# Which of the crystals that contain oxygen has the wanted density?

This example searches 13 crystals that contain oxygen for a density of 4.7 g/cm³, within 0.2 g/cm³. Using SevenNet 0.13.0 with SevenNet-0, we calculate the candidates one by one.

Each candidate's mean atomic mass is known in advance. The values are as follows.

```
candidate   structure  mean atomic mass (u)
Sc3Si2N3O4      I-4m2                    25
Na2TaNbO6        Amm2                    42
Al2O3             R3m                    20
NaCaO2         P4/mmm                    24
Si6GeSnO16         C2                    26
Sr5Sb2PO12        P-1                    45
K2TaNbO6         Pmm2                    45
SrCaZr2O6       I-42m                    41
BaSnO3           R-3c                    61
Sr3Hf2SnO9      P-3m1                    59
Ta2SO4           C2/m                    65
KLaHf2O6         Imm2                    63
HfZnO2F2          R3m                    52
```

Among crystals that contain oxygen, earlier results show a general pattern: where the mean atomic mass is higher, the density is mostly higher as well. This helps guide the search.

For the first candidate, KLaHf2O6, the density is 7.6 g/cm³.

This is too high, so a crystal with a lower mean atomic mass comes next: SrCaZr2O6, with 41 u. It gives 4.8 g/cm³.

Since the result lies within the tolerance of the target, this is the crystal we were searching for.